This section searches for the share of Sr replaced by Ca at which SrTe (rock salt) has a volume per atom of 31.1 Å³, within 0.2 Å³. The runs use PBEsol in Quantum ESPRESSO. At present, the runs are limited to 0, 25, 50, 75 and 100 %.

First, at 0 %: 36.0 Å³. Starting from an end of the range produced a value that was too high, so all remaining candidates lie on one side. Next in line is 50 %, with a result of 33.7 Å³. Since the direction was right but the step too small, 100 % comes next, with 31.1 Å³. With the target of 31.1 Å³ met within the tolerance, the search ends.